At which biaxial strain in the (001) plane does the mean nearest-neighbour distance of RbCr5S8 (C2/m) reach 2.4183 Å, within 0.0004 Å? Calculations with PBEsol in Quantum ESPRESSO answer this. Runs are possible at 0, +0.5, +1 and +1.5 % and at no other setting.

The first run, at 0 %, gives 2.4102 Å. The value so far is too low. Since stretching a crystal usually moves its atoms apart, the next setting to try is +0.5 %, which gives 2.4130 Å. A straight line through the last two runs reaches the target at about +1.45 %. The nearest available setting is +1.5 %, which gives 2.4182 Å. That result is close enough to 2.4183 Å, and the search stops after three runs.